**Setting biaxial strain in the (11-20) plane so that K3Li3AsP (R3m) has the wanted in-plane stress**

Question: at which biaxial strain in the (11-20) plane does the in-plane stress of K3Li3AsP (R3m) reach 0.39 GPa, within 0.05 GPa? Answered with PBE calculations in VASP. Only the settings -1.5, -0.75, +0.75 and +1.5 % are open for runs.

Run 1 at −0.75 % yields −0.28 GPa. So far the result is too low. Because more stretching needs more tensile stress, the search moves to +0.75 %. The result there is 0.29 GPa. Still short of the target. Going further, to +1.5 %, gives 0.55 GPa. The search ends without a match. +0.75 % and +1.5 % are neighbours among the available settings, and their results bracket 0.39 GPa without either falling within the tolerance. Closest is +0.75 %, with 0.29 GPa. Linear interpolation puts the target at about +1.04 %.